Among 8 crystals of space group I4/mmm, one with a density of states near the Fermi level of 0.24 states/eV per atom, within 0.01 states/eV per atom, was to be found. Candidates were calculated one at a time with HSE06 in the unnamed plane-wave code. All structures used here had first been relaxed with PBEsol. For each candidate, the mean atomic mass, which was known beforehand, is given in the following table.

```
candidate  mean atomic mass (u)
Au2Pd                       167
In                          115
Lu2CuO4                      68
La2CuO4                      58
Fe3Co2                       57
AgAu2                       167
InAu2                       170
Au2Sn                       171
```

For crystals of space group I4/mmm, a higher mean atomic mass has been found in earlier results to go mostly with a higher density of states near the Fermi level. The choice was guided by this. First, Fe3Co2 was calculated, with a result of 0.18 states/eV per atom. Too low a result was obtained, and the next candidate, Lu2CuO4, was picked for its higher mean atomic mass of 68 u. Its result is 0.08 states/eV per atom. The result for Lu2CuO4 moved away from the target, against the rule of thumb, so the mean atomic mass is not all that counts. The search was continued. To bring the result up, Au2Pd was taken next, as its mean atomic mass of 167 u is higher. It gave 0.20 states/eV per atom. Too low, so the search moved to a higher mean atomic mass, choosing Au2Sn at 171 u. It gave 0.23 states/eV per atom. With this value the target of 0.24 states/eV per atom is reached within the tolerance, and this crystal was taken as the answer after four runs.